# Finding the share of N replaced by P at which AlGa5N6 (Cm) reaches a target volume per atom

For AlGa5N6 (Cm), we searched for the share of N replaced by P yielding a volume per atom of 11.7 Å³ within 0.5 Å³, with each run calculated at the SevenNet-l3i5 level in SevenNet. Runs can be carried out only at 0, 16.7, 50, 83.3 and 100 %, with no intermediate settings.

Starting at 50 %, we obtain 15.5 Å³.

With the value above the target and only one point available, we added a run at 16.7 %, which yields 12.7 Å³.

The linear estimate based on the last two runs is about 5 %, and the closest setting that can be used, 0 %, gives 11.5 Å³.

This agrees with the target of 11.7 Å³ within the tolerance, and the search therefore ends here.

Each of the runs mentioned above appears in the table below, which preserves the order of execution.

| share replaced (%) | volume per atom (Å³) |
|---|---|
| 50 | 15.5 |
| 16.7 | 12.7 |
| 0 | 11.5 |